## Finding the biaxial strain in the (001) plane that gives Ni2Ge (Pnma) the wanted volume per atom

For Ni2Ge (Pnma), I searched for the biaxial strain in the (001) plane that gives a volume per atom of 11.98 Å³, within 0.01 Å³. The runs used PBE in Quantum ESPRESSO 7.5. The runs are limited to -2.25, -1.5, -0.75 and 0 %.

At -0.75 %, the first result is 11.89 Å³.

Right now the value is too low. Since stretching a crystal usually gives it more volume, I moved to 0 %. The value there is 11.98 Å³. This one is within the tolerance. The search is finished.